How the band gap of Mg2TiO4 (spinel) depends on pressure

I ran GLLB-SC in GPAW 26.7.0 to find the pressure at which Mg2TiO4 (spinel) reaches a band gap of 7.210 eV. The tolerance was 0.008 eV. Before these calculations, the structures were relaxed with PBEsol. The runs are limited to 0, 2.5, 5, 7.5 and 10 GPa.

I started at 7.5 GPa. That gives 7.242 eV. That lies above the target. A second run at 10 GPa was needed to find the direction. It gives 7.278 eV. A linear estimate through the last two runs points to about 5.3 GPa. 5 GPa is the nearest setting available, and it gives 7.209 eV. That is within the tolerance, so the search stops here.